Search for the share of O replaced by F that sets the lattice parameter a of GeO2 (rutile)

The aim is to find the share of O replaced by F at which GeO2 (rutile) has a lattice parameter a of 4.431 Å, within 0.010 Å. The lattice parameter a is calculated with PET-OMAD-S in UPET 0.3.1. The available settings are limited to 0, 6.25, 12.5 and 25 %.

At 25 %, the first run yields 4.743 Å.

With the extreme setting already giving too high a value, only settings in one direction are left to test. Next is 6.25 %, with a result of 4.456 Å.

Moving further in the same direction, to 0 %, gives 4.427 Å.

This meets the target of 4.431 Å within the tolerance, and no further runs are needed.

By interpolation, the setting for exactly 4.431 Å is about 0.86 %.

The table below lists all runs described above, in the order in which they were performed.

```
share replaced (%)	a (Å)
25	4.743
6.25	4.456
0	4.427
```